Goal: a mean nearest-neighbour distance of 2.5301 Å for Al4CoNiRh2 (P4/mmm), within 0.0040 Å, by varying the share of Al replaced by Ti. All runs use PBEsol in VASP 6.6.1. Only the settings 0, 25, 50, 75 and 100 % are available for runs.

The first run, at 0 %, gives 2.5204 Å. The first run was made at an end of the range, and its value falls short of the target. This leaves settings on one side only, and 50 %, run next, gives 2.5511 Å. From a straight line through the last two results, the target lies near 16 %. At 25 %, the closest available setting, the result is 2.5310 Å. With this result inside the tolerance, the search for 2.5301 Å is complete.